**Search over share of Ti replaced by Zr for a set formation energy in HfTiN2 (P2/m)**

The question is at what share of Ti replaced by Zr the formation energy of HfTiN2 (P2/m) reaches -1.948 eV/atom, to within 0.001 eV/atom. It is answered by calculations with PBEsol in VASP. Only 0, 33.3, 66.7 and 100 % are on offer as run settings.

We begin at 66.7 %, which gives -1.955 eV/atom.

The value is below the target. With only one point the direction is unknown, so we try 0 %, which gives -1.946 eV/atom.

The target lies between the results at 0 % and 66.7 %, so the next run is at 33.3 %, between the two. It gives -1.948 eV/atom.

Inside the tolerance, so no further runs are needed. Three runs in all.